## Matching a wanted Debye temperature within crystals of space group Pm

Candidates: 10 crystals of space group Pm. Target Debye temperature: 346.6 K, within 5.0 K. Method: SevenNet-0 in SevenNet, one candidate at a time. Earlier calculations give the mean nearest-neighbour distance of each candidate:

| candidate | mean nearest-neighbour distance (Å) |
|---|---|
| Mg3Cu5O8 | 1.9668 |
| ZrHfTa2O8 | 2.0539 |
| GeSn2N4 | 1.9567 |
| Si5Ge8Sn6C | 2.4424 |
| TiPtSiGe | 2.5697 |
| Fe6Co2Ni3Pt | 2.4832 |
| Pt2Ru2Si3Ge | 2.4555 |
| Mg7HgTe8 | 2.8145 |
| Ni6Pd2SiGe7 | 2.3875 |
| ZrSiGeSnO8 | 1.9194 |

For crystals of space group Pm, mean nearest-neighbour distance and Debye temperature tend to move in opposite directions. Earlier results show a larger mean nearest-neighbour distance mostly paired with a lower Debye temperature. This steers the choice.

1. The search starts with Mg3Cu5O8. The result is 293.7 K.
2. The result falls short of the target. So the search moves to a smaller mean nearest-neighbour distance, picking ZrSiGeSnO8 (1.9194 Å). The result is 632.0 K.
3. The value lies above the target. A candidate with a larger mean nearest-neighbour distance is needed. GeSn2N4, at 1.9567 Å, gives 344.7 K.

This is the crystal sought. The search ends after three runs.